Calculations with MACE-MPA-0 in MACE 0.3.16 are used to find the biaxial strain in the (010) plane that brings the density of PdPtSi2 (Pmc2_1) to 9.565 g/cm³, within 0.020 g/cm³. Calculations can be done at 0, +1.2, +2.4 and +3.6 % and at no other setting.

At +2.4 %, the first run gives 9.673 g/cm³.

It is known that stretching a crystal usually lowers its density. With the current value too high, the search continues at +3.6 %, which yields 9.564 g/cm³. The result lies close enough to 9.565 g/cm³, so the search stops after two runs.